In this example we search among 11 crystals that contain titanium. The goal is a density of 8.35 g/cm³, within 0.20 g/cm³. We run MACE-MPA-0 calculations in MACE, one candidate after another.

We already know the mean atomic mass of each candidate. They are shown in the table below.

```
candidate            mean atomic mass (u)
TiSnPb2O6 (Fm-3m)                      68
Zr2TiSiO8 (Cmm2)                       32
Ti2WGe6 (C222)                         79
TiSi2SnO8 (Immm)                       29
Ti2N2O (Cc)                            28
ZrHfTi2O8 (P1)                         41
PbTiO3 (Imma)                          61
TiSi2GeO8 (Immm)                       25
Ti2TaNbO8 (C2/m)                       41
SrTi2SnSe6 (P4/mmm)                    78
TiMo5 (P2/m)                           88
```

Earlier results for crystals that contain titanium show a trend. Those with a higher mean atomic mass mostly have a higher density. We use this to guide our choice.

Let us begin with PbTiO3. Its density is 8.02 g/cm³.

This result is too low. So we pick a crystal with a higher mean atomic mass. We choose TiSnPb2O6, whose mean atomic mass is 68 u. It gives 8.47 g/cm³.

This crystal is the one we wanted. The search ends after two runs.